This work finds, by MACE-MPA-0 calculations with MACE 0.3.16, the pressure for which the lattice parameter a of TiSi2 (Fddd) equals 4.744 Å to within 0.003 Å. Runs are available at 0, 2, 4 and 6 GPa and at no intermediate values.

At 0 GPa, the initial calculation yields 4.769 Å. Because pressure usually shortens the lattice parameters, a result that is too high points to 2 GPa as the next setting. This run gives 4.743 Å.

This value is within the tolerance, and the search stops here after two runs. Exactly 4.744 Å corresponds, by interpolation, to roughly 1.92 GPa.